Which of 12 sheets that contain selenium had an electron affinity of 4.90 eV, within 0.05 eV? We calculated one candidate after another with r2SCAN+D3(BJ)-ATM in the unnamed code.

Values of mean nearest-neighbour distance for all candidates were already available from earlier calculations:

```
candidate,form,mean nearest-neighbour distance (Å)
ZrTeSe,single layer,2.7619
MoSeS,2 layers,2.4407
MoTeSe,3 layers,2.5904
W2SeS3,2 layers,2.4243
WSeS,2 layers,2.4470
InSe,single layer,2.6446
Y2Te2Se,single layer,2.9753
ZrHf2Se6,single layer,2.6733
HfTeSe,single layer,2.7425
SnSe2,single layer,2.7107
WMoSe4,single layer,2.5262
GaSe,3 layers,2.4449
```

For sheets that contain selenium, a larger mean nearest-neighbour distance had mostly come with a larger electron affinity in earlier results, so the search followed that trend.

For the first candidate, GaSe, the electron affinity came out as 3.72 eV. To bring the value up, we picked ZrTeSe, with a larger mean nearest-neighbour distance of 2.7619 Å, and obtained 4.90 eV. This was the crystal being looked for, and the search ended there.